## Mean nearest-neighbour distance of AuGe4 (Ccce) as a function of biaxial strain in the (010) plane

The task for AuGe4 (Ccce) is to find the biaxial strain in the (010) plane that brings its mean nearest-neighbour distance to 2.6345 Å, within 0.0008 Å, using HSE06 calculations in the unnamed code. Only -1.2, 0, +1.2 and +2.4 % are available as settings for the runs.

The search starts at +2.4 %, which gives 2.6435 Å. Current result is too high, and stretching a crystal usually moves its atoms apart. That points to +1.2 %, which comes out at 2.6412 Å.

Not far enough yet. Continuing to 0 % yields 2.6348 Å. That is within tolerance, so the search stops here.